## Screening crystals that contain niobium for a chosen density of states near the Fermi level

This section searches 12 crystals that contain niobium for a density of states near the Fermi level of 0.7 states/eV per atom, within 0.1 states/eV per atom. Each candidate is calculated in turn with r2SCAN in GPAW. Earlier calculations give the volume per atom for every candidate. They are listed below.

```
candidate    structure  volume per atom (Å³)
NbGe2           I4/mmm                16.198
TaNbWC3           I4mm                10.912
Nb6AlPb           Pm-3                18.282
Nb3Sn       Cu3Au type                18.693
TiNbMo2Si4        Pmm2                14.927
Ta2NbMoP4         P3m1                15.531
TaNb3C4           Pmmm                11.196
Nb2PtRu         P4/mmm                16.041
NbCrC             P3m1                11.903
Nb6AlGa           Pm-3                17.280
Nb3Ga       Cu3Au type                17.159
NbAg         CsCl type                17.836
```

The choice of candidates is guided by earlier results. For crystals that contain niobium, those with a larger volume per atom mostly have a higher density of states near the Fermi level.

A first calculation for Nb6AlPb yields a density of states near the Fermi level of 1.3 states/eV per atom. Too high a value calls for a smaller volume per atom. The next candidate is TiNbMo2Si4, at 14.927 Å³. The result is 0.5 states/eV per atom. The straight line through the last two results points to a volume per atom of about 15.766 Å³. The next candidate is Ta2NbMoP4, at 15.531 Å³. Its value is 0.3 states/eV per atom. The result for Ta2NbMoP4 departs from the expected trend. The volume per atom does not account for everything. Further candidates follow. Since the result is too low, the search moves to a larger volume per atom. The candidate NbAg, whose volume per atom is 17.836 Å³, gives 0.7 states/eV per atom. The target of 0.7 states/eV per atom is reached within the tolerance. This crystal is the answer, found after four runs.